The goal is a minimum optical phonon frequency of 72 cm⁻¹ for AlCuO2 (P6_3/mmc), give or take 1 cm⁻¹. The question is what biaxial strain in the (10-10) plane gets there. We use HSEsol calculations in the unnamed code to find out. Runs were possible at a fixed set of settings only. These were -0.8, 0, +0.8 and +1.6 %.

At +0.8 %, the calculation gives 76 cm⁻¹. The result is above the target. We need a second point to learn the direction. At 0 %, we get 72 cm⁻¹. The value is within the tolerance. No further runs are needed.